The task is to find the share of Hf replaced by Zr at which Hf4NbC3N2 (Imm2) has a volume per atom of 11.724 Å³. A result within 0.020 Å³ counts. We use PBEsol in VASP 6.6.1. Our choice is limited to 0, 25, 50, 75 and 100 %. Any other setting is outside what we can compute.

We start at 100 %. The result is 12.027 Å³.

The first run sat at the edge of the available settings. Its result was too high, so every remaining candidate lies on one side. We try 50 % and get 11.823 Å³.

A linear estimate gives about 26 %. We pick 25 %, the closest available setting. The run gives 11.737 Å³.

This is within the tolerance, and the search ends. In total we made three runs.

All runs are collected in the following table. They appear in the order in which they were done.

| share replaced (%) | volume per atom (Å³) |
|---|---|
| 100 | 12.027 |
| 50 | 11.823 |
| 25 | 11.737 |